This search identifies, among 9 crystals of space group Imm2, a crystal whose effective hole mass equals 0.425 mₑ within 0.040 mₑ, calculating one candidate at a time (PBEsol, VASP). Each candidate's band gap, taken from earlier calculations, is listed in the table.

```
candidate    band gap (eV)
ZrHfTi2O8            2.342
Zn5SeS4              1.757
MgZn2Se3             1.605
BaSrMgO3             1.407
Zn5TeSe4             0.878
Ga2BP3               0.670
Al2GaAs3             1.333
Al3Ga2As3P2          1.284
Si3SnO8              3.290
```

The choice is guided by earlier results for crystals of space group Imm2: those with a larger band gap mostly have a larger effective hole mass.

The first candidate, MgZn2Se3, gives 0.300 mₑ. To raise the result, the next candidate has a larger band gap: Zn5SeS4 at 1.757 eV, yielding 0.361 mₑ. Since the value lies below the target, we turn to ZrHfTi2O8, whose band gap is larger at 2.342 eV. It gives 2.155 mₑ. The search ends without a match. The results so far and the guiding rule place the wanted band gap between 1.757 eV and 2.342 eV, but no untried candidate falls in this interval. The closest result is that of Zn5SeS4, at 0.361 mₑ.